## Adjusting biaxial strain in the (001) plane to obtain a given mean nearest-neighbour distance for ScAlO3 (Pnma)

At which biaxial strain in the (001) plane does the mean nearest-neighbour distance of ScAlO3 (Pnma) reach 1.942 Å, within 0.001 Å? Calculations with PBE in VASP 6.6.1 are used to answer this. Calculations are available at -2.4, -1.2, 0, +1.2 and +2.4 % and at no other settings.

The first run, at +2.4 %, gives 1.950 Å.

With the current result too high, the next step follows from the fact that stretching a crystal usually moves its atoms apart. That step is +1.2 %, and its value is 1.946 Å.

According to a straight line through the two most recent results, the target lies at about 0.0 %. Since the nearest setting available is 0 %, the next run is made there and gives 1.942 Å.

This meets the target: at 0 %, the value is 1.942 Å, after three runs in total.